**A search among single layers for a target ionisation energy**

The aim is to identify which of 11 single layers has an ionisation energy of 7.82 eV, to within 0.10 eV. The ionisation energy is calculated with revPBE in GPAW 26.7.0, one candidate at a time. The crystal structures used in these calculations had previously been relaxed with PBEsol. Previous calculations have established the band gap of each candidate. The table below presents these values.

| candidate | band gap (eV) |
|---|---|
| SnSO4 | 4.5 |
| MoS2 | 1.8 |
| LiBrO4 | 3.6 |
| HfSn2S6 | 1.1 |
| GeSnSe4 | 0.3 |
| BePO3 | 3.3 |
| BePS3 | 2.2 |
| SnBi2Te4 | 0.8 |
| ZrHfS4 | 1.1 |
| WGeTe3 | 0.1 |
| CdPb5O6 | 2.4 |

The choice of candidates draws on earlier results for single layers, which indicate that a larger band gap mostly goes together with a higher ionisation energy. For MoS2, the first crystal considered, the ionisation energy comes out as 5.83 eV. To raise the result, a candidate with a larger band gap is selected, namely SnSO4 (4.5 eV). It yields 7.88 eV. As this value is within the tolerance of the target, the search is concluded, and this crystal is the one sought.